# Matching an ionisation energy specification within films with (10-11) faces

Using VASP with PBEsol, 15 films with (10-11) faces are screened one at a time for an ionisation energy of 7.06 eV, within 0.10 eV. Below are the candidates with their band gap, obtained in earlier calculations.

```json
[
  {"candidate": "SiSn(10-11)", "crystal structure": "R-3m", "film": "3.6 Å, H-capped", "band gap (eV)": 1.476},
  {"candidate": "SiGe3(10-11)", "crystal structure": "R-3m", "film": "6.8 Å, H-capped", "band gap (eV)": 1.194},
  {"candidate": "CaZn2P2(10-11)", "crystal structure": "P-3m1", "film": "12.3 Å", "band gap (eV)": 0.863},
  {"candidate": "GaSiO3(10-11)", "crystal structure": "P-31m", "film": "10.1 Å", "band gap (eV)": 3.193},
  {"candidate": "Ag6TeO6(10-11)", "crystal structure": "R-3", "film": "10.0 Å", "band gap (eV)": 0.232},
  {"candidate": "LuInO3(10-11)", "crystal structure": "R-3", "film": "9.2 Å", "band gap (eV)": 1.664},
  {"candidate": "CdTiO3(10-11)", "crystal structure": "R-3", "film": "8.7 Å", "band gap (eV)": 2.673},
  {"candidate": "SrCd2Sb2(10-11)", "crystal structure": "–", "film": "7 Å, Sr at the surface", "band gap (eV)": 0.645},
  {"candidate": "La2O3(10-11)", "crystal structure": "P-3m1", "film": "11.8 Å", "band gap (eV)": 1.076},
  {"candidate": "BeF2(10-11)", "crystal structure": "P6_222", "film": "13.3 Å", "band gap (eV)": 6.085},
  {"candidate": "Si6SeO11(10-11)", "crystal structure": "–", "film": "14 Å, Se at the surface", "band gap (eV)": 1.359},
  {"candidate": "Si6SO11(10-11)", "crystal structure": "–", "film": "14 Å, S at the surface", "band gap (eV)": 1.253},
  {"candidate": "C(10-11)", "crystal structure": "R-3", "film": "13.4 Å, H-capped", "band gap (eV)": 2.853},
  {"candidate": "ZrGe2O6(10-11)", "crystal structure": "P-31m", "film": "12.4 Å", "band gap (eV)": 3.175},
  {"candidate": "La2SO2(10-11)", "crystal structure": "P-3m1", "film": "9.3 Å", "band gap (eV)": 2.857}
]
```

Among films with (10-11) faces, a larger band gap has mostly gone with a higher ionisation energy in earlier results, and the search uses this as a guide. A first calculation for Si6SO11(10-11) returns 6.48 eV. With the result too low, the search moves to LuInO3(10-11), whose band gap is 1.664 eV, a larger value. It yields 5.12 eV. LuInO3(10-11) goes against the rule of thumb, showing that band gap does not fully determine the result. Further candidates follow. Next, ZrGe2O6(10-11), picked for its larger band gap of 3.175 eV because the last value was too low. It returns 7.12 eV. This is the crystal the search was looking for, so it ends here.